## Determination of the share of N replaced by C at which ZrN (NiAs type) attains a target mean nearest-neighbour distance

The question addressed was at which share of N replaced by C the mean nearest-neighbour distance of ZrN (NiAs type) attains 2.3226 Å, within 0.0040 Å. It was answered by PBEsol calculations performed with GPAW 26.7.0. No runs can be carried out except at 0, 33.3, 66.7, 83.3 and 100 %.

The first run, at 83.3 %, gave 2.3102 Å.

The first value lies below the target. To establish which way to proceed, a second run was carried out at 33.3 %. The result was 2.2926 Å.

The last step went in the wrong direction. The next run was therefore made on the other side, at 100 %, and gave 2.3317 Å.

The search is ended without a suitable setting. For the neighbouring settings 83.3 % and 100 %, results on either side of 2.3226 Å were obtained, and neither lies within the tolerance. The nearest result, 2.3317 Å, was given by 100 %. Linear interpolation between the two places the target at about 93 %.